We wish to determine the pressure that brings the elastic constant C33 of Ti3Al (P6_3/mmc) to 223.07 GPa, to within 2.00 GPa. The calculations are made in UPET 0.3.1 with PET-OMAD-S. It should be kept in mind that runs are possible at 0, 1.5, 3 and 4.5 GPa and at no other settings.

The first run, at 0 GPa, gives 189.32 GPa.
With the first run at an end of the range and its result too low, the remaining candidates lie on one side. 1.5 GPa is run next and gives 191.09 GPa.
The last step went in the right direction but not far enough, so we go further, to 3 GPa. This gives 203.01 GPa.
If we draw a straight line through the last two runs, it meets the target at roughly 5.5 GPa. We therefore take the nearest available setting, 4.5 GPa, and obtain 224.12 GPa.
The result meets the target of 223.07 GPa within the tolerance, and no further runs are needed.